Here the aim is to find, among 13 films that contain zinc, one with an ionisation energy of 5.26 eV, within 0.07 eV. The calculations use PBE in VASP and cover one candidate at a time. The geometry of each crystal was relaxed beforehand, using PBEsol. Earlier calculations give the band gap for every candidate. They are listed below.

```
candidate         crystal structure                     film  band gap (eV)
BaZn2As2(101)                     –  12 Å, As at the surface          0.400
SrZnTe2(110)                      –   9 Å, Zn at the surface          0.197
SrZnNF(100)                  P4/nmm                    5.5 Å          0.727
Mg2ZnCdO4(11-20)               P3m1                    5.0 Å          1.850
Zn6Te5Se(100)                    C2                   19.1 Å          1.494
MgZn4S5(100)                    I-4                    4.3 Å          2.235
ZnCdTeSe(11-20)                P3m1                    4.3 Å          2.410
ScZnAlO4(11-20)                 R3m                    4.9 Å          2.460
MgZnO2(11-20)                  P3m1                    9.8 Å          2.110
ZnS(110)                zinc blende                   11.4 Å          2.456
ZnSe(10-10)                wurtzite                    3.4 Å          2.307
MgZn3O4(11-20)                  R3m                    4.8 Å          1.812
Zn2TeS(11-20)                  P3m1                    8.1 Å          2.043
```

Among films that contain zinc, the band gap and the ionisation energy mostly rise together. So a larger band gap points to a higher ionisation energy. This guides the next choice.

First, ZnS(110) is calculated. The result is 6.02 eV. The result is too high. The next candidate is Zn6Te5Se(100), with a smaller band gap of 1.494 eV. It gives 5.16 eV. A linear estimate from the last two results places the target near a band gap of 1.606 eV. The closest remaining candidate is MgZn3O4(11-20) (1.812 eV). It gives 5.63 eV. The search ended without a match. From the results so far and the search rule, the wanted crystal should have a band gap between 1.494 eV and 1.812 eV. None of the untried candidates lies in that range. The closest result was that of Zn6Te5Se(100), with 5.16 eV.